## Mo2Se3S (P3m1): setting the band gap by biaxial strain in the (0001) plane

This entry tracks a search over biaxial strain in the (0001) plane for Mo2Se3S (P3m1). The target is a band gap of 0.80 eV within 0.02 eV, and each run uses rev-vdW-DF2 in VASP 6.6.1. We can run at -3, -1.5, 0, +1.5 and +3 %, with nothing in between.

First run at 0 %: 0.74 eV. The value lies below the target. Since one run cannot tell which direction helps, a second is made at −3 %, with 0.86 eV. Fitting a straight line to the last pair of runs points to about −1.5 %. At −1.5 %, the nearest setting on offer, the result is 0.80 eV. Close enough to 0.80 eV. Done after three runs.